Finding the strain along [0001] under uniaxial stress that gives LiAuSn2 (P-3m1) the wanted volume per atom

The volume per atom of LiAuSn2 (P-3m1) depends on the strain along [0001] under uniaxial stress. Target: 21.804 Å³, tolerance 0.010 Å³. Each run is a PBEsol calculation in GPAW. The calculations cover -1.5, -1, -0.5 and 0 %. No other settings are available.

We begin at -1.5 % and get 21.716 Å³. The value so far is too low. Since stretching a crystal usually gives it more volume, the next setting is -0.5 %. It gives 21.877 Å³. A linear estimate puts the target near -0.95 %. The run at -1 %, the nearest available, gives 21.798 Å³. That meets the target of 21.804 Å³ within the tolerance. No further runs are needed.

The table gives every run described above, in order of execution.

```
strain (%)  volume per atom (Å³)
-1.5                      21.716
-0.5                      21.877
-1                        21.798
```